Strain along [0001] under uniaxial stress and the mean nearest-neighbour distance of ZnGeN2 (R3m)

Calculations with PBEsol in GPAW 26.7.0 are used to determine the strain along [0001] under uniaxial stress at which ZnGeN2 (R3m) has a mean nearest-neighbour distance of 1.8840 Å, within 0.0005 Å. Because the runs were restricted to -2, -1, 0, +1 and +2 %, intermediate settings are not considered here.

For the first run, at 0 %, the value obtained is 1.8803 Å.

Given that stretching a crystal usually moves its atoms apart, and that the present value is too low, the setting +1 % follows. Its result is 1.8828 Å.

The direction of the last step was correct, but the target was not reached. Continuing to +2 % gives 1.8855 Å.

The target 1.8840 Å falls between the results for +1 % and +2 %, which are adjacent settings. Both miss the tolerance. Closest: +1 %, at 1.8828 Å. A straight line between the two results crosses the target near +1.4 %.